Among 9 crystals with the rock-salt structure, one with a density of 14.0 g/cm³, within 0.4 g/cm³, was sought. Candidates were calculated one after another with PBEsol+D3(BJ)+ATM, using GPAW 26.7.0.

Each candidate's mean atomic mass had been known before the search and is given here.

| candidate | mean atomic mass (u) |
|---|---|
| MgS | 28.2 |
| SrO | 51.8 |
| NiO | 37.3 |
| HfN | 96.2 |
| LiCl | 21.2 |
| CsH | 67.0 |
| ZrS | 61.6 |
| HfC | 95.3 |
| NaCl | 29.2 |

The search was guided by a trend seen earlier for crystals with the rock-salt structure: where the mean atomic mass was higher, the density was mostly higher as well.

The first candidate was MgS, whose density came out as 2.8 g/cm³. The value lay below the target, so HfN, with a higher mean atomic mass (96.2 u), followed. It gave 14.2 g/cm³. This was the crystal sought, and the search ended after two runs.